Pressure required for a target mean nearest-neighbour distance in Mg3ZnO4 (R-3m)

This memo describes a search for the pressure at which Mg3ZnO4 (R-3m) has a mean nearest-neighbour distance of 2.0961 Å, within 0.0020 Å. Each run is a calculation with rigid-ion Morse in LAMMPS. Runs are possible at 0, 3, 6 and 9 GPa and at no other setting.

Starting at 6 GPa, the calculation gives 2.0861 Å.
With the result too low, the choice of the next setting follows from the fact that pressure usually brings the atoms closer together. Running 0 GPa gives 2.1083 Å.
A linear estimate from the last two runs puts the target at about 3.3 GPa. We run the nearest available setting, 3 GPa, and get 2.0967 Å.
This is within the tolerance, so the search ends here after three runs.